# Picking a crystal from crystals of space group P2/m by its volume per atom

In this example we had 13 crystals of space group P2/m and wanted to find one with a volume per atom of 15.77 Å³, within 0.30 Å³. We calculated the volume per atom with CHGNet 0.3.0 in the chgnet package, one candidate at a time. We already had the mean atomic mass of all candidates, as shown in the table below.

```
candidate  mean atomic mass (u)
Zr2HfTiO8                  44.7
Na2TiNiO4                  27.1
Zr3SiO8                    35.8
Ti6CN5                     30.8
Si3SnO8                    27.6
Nb6P5C                     60.4
TiV3O8                     27.4
Si3Sn                      50.7
TaNbO5                     50.6
Co5Ni                      58.9
Mn2FeNi                    56.1
Ta3VO8                     60.1
Zr2SiGeO8                  34.3
```

Among crystals of space group P2/m, a higher mean atomic mass had mostly gone together with a larger volume per atom in earlier results. This pattern helped us decide which candidate to try. Our first calculation was for Na2TiNiO4, which gave 10.80 Å³. Too low. We moved to a crystal with a higher mean atomic mass and chose Zr2HfTiO8, at 44.7 u. Its result was 12.48 Å³. The result was below the target. We therefore picked Co5Ni, with a higher mean atomic mass of 58.9 u, and got 10.81 Å³. The result for Co5Ni moved away from the target, against the rule of thumb. So the mean atomic mass was not all that mattered. We continued the search. Since the value was too low, the next candidate needed a higher mean atomic mass. We took Nb6P5C (60.4 u), which gave 15.73 Å³. This crystal met the target of 15.77 Å³ within the tolerance, so we stopped.